Picking one of the crystals that contain arsenic to match an estimated Vickers hardness

Calculations with PET-OMAD-S in UPET, done one candidate at a time, were used to find which of 10 crystals that contain arsenic has an estimated Vickers hardness of 5.90 GPa, within 0.07 GPa. Known mean nearest-neighbour distances from earlier calculations, per candidate:

```
candidate       structure  mean nearest-neighbour distance (Å)
Ga6As5P              P3m1                                 2.42
Ga7Sb6As              R3m                                 2.60
Al2AsP              F-43m                                 2.40
Al5GaIn6As2P10         P1                                 2.42
Al3GaAs3P             R3m                                 2.42
Al2GaIn2SbAs4          Cm                                 2.51
GaIn2As3            I-4m2                                 2.56
Al2In2SbAs3           R3m                                 2.56
Al5AsP4                Cm                                 2.38
Ga7As5P2              R3m                                 2.41
```

Among crystals that contain arsenic, a larger mean nearest-neighbour distance has mostly gone with a lower estimated Vickers hardness in earlier results, so the search uses that.

1. The calculated estimated Vickers hardness of Ga7As5P2, the first candidate, is 5.81 GPa.
2. Too low. Moving to a smaller mean nearest-neighbour distance, I ran Al2AsP (mean nearest-neighbour distance 2.40 Å) and got 5.85 GPa.

This crystal meets the target within the tolerance. Total: two runs.